### Pt2Si3 (P6_3/mmc): locating the biaxial strain in the (0001) plane that yields a chosen mean nearest-neighbour distance

This entry records a search for the biaxial strain in the (0001) plane at which Pt2Si3 (P6_3/mmc) has a mean nearest-neighbour distance of 2.451 Å, to within 0.001 Å. All runs use MACE-MPA-0 in MACE 0.3.16. The accessible settings are limited to -2.25, -1.5, -0.75 and 0 %, and the answer is therefore confined to these values.

A first calculation was made at 0 %. It gave 2.461 Å. The present result is too high, and because stretching a crystal usually moves its atoms apart, the appropriate side of the range is clear. The next run, at -1.5 %, returned 2.442 Å.

The last two results, joined by a straight line, indicate roughly -0.79 %. At -0.75 %, the closest setting, the result was 2.451 Å. The result agrees with the target of 2.451 Å within the tolerance, so no further runs are needed. The search took three runs.